Our aim is a density of 3.15 g/cm³ for Si3Ge (P3m1), within 0.02 g/cm³. The setting to vary is the biaxial strain in the (0001) plane, and each run is a PBE calculation in VASP 6.6.1. Runs can be done at -3, -1.5, 0, +1.5 and +3 %, but not at any setting in between or beyond.

The search begins at 0 %, with a result of 3.08 g/cm³. The value we have is too low, and we know that stretching a crystal usually lowers its density. That points us to -1.5 %. This run gives 3.16 g/cm³. That meets the target of 3.15 g/cm³. The search is complete after two runs.